**Screening sheets that contain boron for a chosen band gap**

The task: find, among 12 sheets that contain boron, a crystal whose band gap is 4.10 eV within 0.05 eV. We run PBE in GPAW, one candidate at a time.

Here is the mean nearest-neighbour distance of each candidate, as found in earlier calculations.

```
candidate  mean nearest-neighbour distance (Å)
AlB3N4                                   1.502
BAs                                      1.958
GeBTe                                    2.169
AlBSb2                                   2.265
AlBP2                                    1.973
B2CS                                     1.708
AlBAs2                                   2.070
B2SeC                                    1.746
BP                                       1.857
BSb                                      2.149
B4SeC2S                                  1.723
B4P3N                                    1.650
```

For sheets that contain boron, earlier results point to a pattern: when the mean nearest-neighbour distance is larger, the band gap is mostly smaller. We choose candidates with that in mind.

1. Starting with BSb, we get 0.33 eV.
2. Since that is too low, we choose AlB3N4, with a smaller mean nearest-neighbour distance of 1.502 Å, and obtain 4.08 eV.

This is the crystal we were after, found after two runs.